Objective: identify which of 11 crystals of two elements has a volume per atom of 19.2 Å³, within 0.9 Å³. The volume per atom is calculated with rSCAN in VASP 6.6.1, one candidate at a time.

Known mean atomic mass for all candidates:

```
candidate    structure  mean atomic mass (u)
LaAg         CsCl type                 123.4
SiO2            rutile                  20.0
MnO        zinc blende                  35.5
PbSe         rock salt                 143.1
ZnS           wurtzite                  48.7
TiCd            P4/nmm                  80.1
PbTe         rock salt                 167.4
GaN           wurtzite                  41.9
InP        zinc blende                  72.9
CrN            WC type                  33.0
SnSe2        CdI2 type                  92.2
```

The choice of candidate follows a trend seen in earlier results for crystals of two elements. There, a higher mean atomic mass mostly comes with a larger volume per atom. The first candidate is CrN, with a volume per atom of 8.0 Å³. To raise the value, a crystal with a higher mean atomic mass is taken: SnSe2, at 92.2 u. Its result is 27.6 Å³. From a straight line through the two latest results, the target corresponds to a mean atomic mass of about 66.8 u. The next candidate is InP, at 72.9 u, with a result of 25.7 Å³. The last value is too high. Moving to a lower mean atomic mass, the next candidate is GaN, with 41.9 u. It gives 11.4 Å³. By a linear estimate from the last two results, the target lies at a mean atomic mass near 58.8 u. ZnS, at 48.7 u, is the closest remaining candidate and gives 19.5 Å³. This crystal satisfies the requirement, so no further candidates are checked. Total: five runs.